We look for the biaxial strain in the (001) plane that brings the volume per atom of W (bcc) to 15.8 Å³, within 0.1 Å³, using rVV10 calculations in Quantum ESPRESSO. The accessible settings are limited to -4.5, -3, -1.5 and 0 %.

First run: 0 %, giving 16.4 Å³. -1.5 % is chosen next, because the value is too high and stretching a crystal usually gives it more volume. It gives 16.1 Å³.

The last two runs give a linear estimate of about -3.0 %. At -3 %, the nearest available setting, the result is 15.8 Å³. This lies within the tolerance of the target, so no further run is needed. Total: three runs.